Calculations with LAK in VASP 6.6.1 were run for YTaGe2O8 (I-4m2) to find the strain along [001] under uniaxial stress giving a volume per atom of 12.287 Å³, within 0.010 Å³. Runs were limited to 0, +1.5, +3 and +4.5 %, and the answer was sought among these settings only.

At 0 %, the first calculation gave 12.114 Å³. The value at that point was too low. Since stretching a crystal usually gives it more volume, the next run used +1.5 %, which gave 12.181 Å³.

Drawing a straight line through the last two results gave about +3.9 % for the target. The run at +4.5 %, the nearest possible setting, gave 12.327 Å³. From the last two runs, a linear estimate placed the target near +3.7 %. We used the closest available setting, +3 %, and obtained 12.252 Å³. The search ended without a match. Between +3 % and +4.5 %, which are neighbours among the available settings, the result crossed 12.287 Å³, yet neither value was close enough. Of the two, +3 % was closer with 12.252 Å³. Interpolating linearly gave an estimate of about +3.7 %.